Our task is to find the share of S replaced by Se for which the lattice parameter a of SnS2 (Fd-3m) comes to 10.768 Å, allowing a deviation of 0.020 Å. The calculations are done with PET-OMat-S in UPET 0.3.1. The available settings are 0, 12.5, 50, 87.5 and 100 %. Any answer therefore has to be one of these values.

At 87.5 %, the starting point, the calculation yields 10.951 Å. The value is above the target. With only one point we cannot yet say in which direction to move, so we try 100 % next and get 11.011 Å.

The last two runs define a straight line, and it meets the target at about 49 %. Since 50 % is the nearest setting we can use, we run there and find 10.774 Å. That is close enough to the target of 10.768 Å, and no further runs were needed. In total the search took three runs.